For B6PN5 (Cm), the biaxial strain in the (001) plane is to be found at which the mean nearest-neighbour distance equals 1.617 Å to within 0.002 Å. The question is answered by calculations with MACE-MPA-0, using MACE 0.3.16. No settings other than -2.4, -1.2, 0, +1.2 and +2.4 % were considered in the calculations.

A first run is made at 0 %. It gives 1.609 Å. The next run used +1.2 %, which gave 1.618 Å. This setting was chosen on the side indicated by physics, since stretching a crystal usually moves its atoms apart and the preceding value was too low. The target 1.617 Å is thereby reached within the tolerance, and no further runs were made.